## Matching a wanted mean nearest-neighbour distance within a set of crystals that contain gold

The target is a mean nearest-neighbour distance of 2.7912 Å, within 0.0100 Å. There are 14 crystals that contain gold to choose from. Each is calculated in turn with EAM in LAMMPS 22 Jul 2025. All candidates have a known mean atomic mass. The table gives these values.

```
candidate  structure  mean atomic mass (u)
Cu3Au       P6_3/mmc                  96.9
Au8Pt         I4/mmm                 196.8
Au2Pd3          Immm                 142.6
Ni3Au           Imm2                  93.3
Ni2AuPd         Pmm2                 105.2
AuPdPt2         Pmm2                 173.4
Ag2Au5          R-3m                 171.5
CuAu            C2/m                 130.3
AgAu              Pm                 152.4
Cu6Au           R-3m                  82.6
AuPd           P-3m1                 151.7
AuMo       CsCl type                 146.5
CuAuPd          P2/c                 122.3
Ti6AgAu       P4/mmm                  74.0
```

Earlier results for crystals that contain gold show a trend. Those with a higher mean atomic mass mostly have a larger mean nearest-neighbour distance. We use this to guide the choice.

For AgAu, the first candidate, the calculated mean nearest-neighbour distance is 2.8416 Å. This is too high, so the next candidate has a lower mean atomic mass: Au2Pd3, with 142.6 u. It gives 2.7919 Å. This matches the target of 2.7912 Å. The search stops with this crystal.